GaCuO2 (R-3m): reaching a target birefringence by varying the strain along [0001] under uniaxial stress

For GaCuO2 (R-3m), we look for the strain along [0001] under uniaxial stress that brings the birefringence to -0.3071, allowing a tolerance of 0.0010. Each run is a PBEsol calculation in the unnamed plane-wave code. Only the following settings can be computed: -0.8, 0, +0.8 and +1.6 %.

We begin at 0 %, which gives -0.3046. That lies above the target. To see which direction helps, we add a run at −0.8 %, and obtain -0.3103. The search ends without a matching setting. The settings −0.8 % and 0 % are neighbours, and the target of -0.3071 lies between their results, but neither result falls within the tolerance. The closer of the two is 0 %, with -0.3046. A straight line between the two results would reach the target at about −0.35 %.